The question is which of 10 crystals of space group P3m1 that contain nitrogen has an effective hole mass of 0.47 mₑ, within 0.02 mₑ. We calculate the effective hole mass one candidate at a time with PBEsol in Quantum ESPRESSO. From earlier calculations, the candidates have the following values of band gap:

| candidate | band gap (eV) |
|---|---|
| LaAlInN3 | 0.50 |
| YGaIn2N4 | 0.42 |
| Sc2AlInN4 | 1.72 |
| Ga2B2PN3 | 0.80 |
| AlB3P2N2 | 0.80 |
| GaInBN3 | 0.83 |
| Y2GaBN4 | 0.82 |
| ScInBN3 | 1.14 |
| Al2B2PN3 | 0.74 |
| ScAl4GaN6 | 2.69 |

Earlier results for crystals of space group P3m1 that contain nitrogen show that a larger band gap mostly goes with a larger effective hole mass. We use that to guide the choice.

For the first candidate, Y2GaBN4, the effective hole mass is 1.76 mₑ.

Since the value is too high, we try YGaIn2N4, which has a smaller band gap of 0.42 eV. Result: 0.34 mₑ.

Linear estimate from the last two results: a band gap of about 0.46 eV. Among the candidates left, LaAlInN3 is closest (0.50 eV) and gives 0.66 mₑ.

Closing note on this search. The results so far, read together with the guiding rule, put the band gap of the wanted crystal between 0.42 eV and 0.50 eV. Among the candidates not yet tried, none has a band gap in that range. Nearest so far: 0.34 mₑ, for YGaIn2N4.